## Finding the right strain along [0001] under uniaxial stress for the mean nearest-neighbour distance of LuFeO3 (P6_3cm)

This search looks for the strain along [0001] under uniaxial stress that gives LuFeO3 (P6_3cm) a mean nearest-neighbour distance of 1.9749 Å, within 0.0007 Å. Each run is a calculation with PBE in VASP. Runs were possible at a fixed set of values, namely -2.4, -1.6, -0.8 and 0 %.

The first run, at 0 %, gives 1.9893 Å.

A known effect guides the next step: stretching a crystal usually moves its atoms apart. The value so far is too high. So the search moves to -1.6 %. That run gives 1.9793 Å.

Following a straight line through the last two points leads to about -2.30 %. The nearest setting on offer is -2.4 %, and it yields 1.9750 Å.

It lies within the tolerance of the target. No further run is needed.